Candidates are calculated one after another until one has a density of states near the Fermi level of 2.4 states/eV per atom, within 0.1 states/eV per atom. The pool holds 14 films with (001) faces. The method is PBE in Quantum ESPRESSO. Each candidate has a mean nearest-neighbour distance from earlier calculations. These values are collected in the table.

| candidate | crystal structure | film | mean nearest-neighbour distance (Å) |
|---|---|---|---|
| YB12(001) | Fm-3m | 11.2 Å | 1.766 |
| PtW(001) | Pmma | 5.0 Å | 2.731 |
| NbPdSi(001) | Pnma | 3.7 Å | 2.476 |
| NiCu3Pt(001) | – | 13 Å, Pt at the surface | 2.509 |
| Nb3Mo4(001) | C2/m | 21.3 Å | 2.725 |
| Ru(001) | fcc | 21.0 Å | 2.643 |
| Mo2C(001) | Pbcn | 5.2 Å | 2.043 |
| ZrTiC2(001) | – | 9 Å, Zr at the surface | 2.153 |
| ZrSi2(001) | Cmcm | 9.2 Å | 2.539 |
| ZrTa2C3(001) | – | 13 Å, Zr at the surface | 2.234 |
| Zr3CN2(001) | Immm | 9.9 Å | 2.238 |
| Tc(001) | fcc | 15.5 Å | 2.680 |
| Pd(001) | fcc | 5.9 Å | 2.770 |
| HfTi4N5(001) | Immm | 15.3 Å | 2.084 |

For films with (001) faces, the mean nearest-neighbour distance and the density of states near the Fermi level tend to rise together. A larger mean nearest-neighbour distance usually means a higher density of states near the Fermi level. The search uses this pattern.

The search starts with NiCu3Pt(001). The result is 0.9 states/eV per atom.

A result that is too low calls for a larger mean nearest-neighbour distance. The candidate PtW(001) has 2.731 Å. It yields 0.8 states/eV per atom.

The result for PtW(001) moved away from the target. This runs against the rule of thumb. So the mean nearest-neighbour distance is not all that counts. The search goes on. A result that is too low calls for a larger mean nearest-neighbour distance. The candidate Pd(001) has 2.770 Å. It yields 2.4 states/eV per atom.

The candidate Pd(001) meets the target with 2.4 states/eV per atom. The search took three runs.